The pressure required for the maximum atomic spin moment of Ba2CuI2Cl4 (I4/mmm) to reach 0.16 μB, within a tolerance of 0.01 μB, is located by a series of PBE runs in VASP 6.6.1. Runs could be performed at 0, 1, 2, 3 and 4 GPa only.

The first run, at 0 GPa, gives 0.23 μB. The value from the first run at an extreme setting was found to be too high, which left settings on one side only. 2 GPa was taken next and gave 0.16 μB. With this value, the target of 0.16 μB is reached within the tolerance after two runs, and the search was stopped.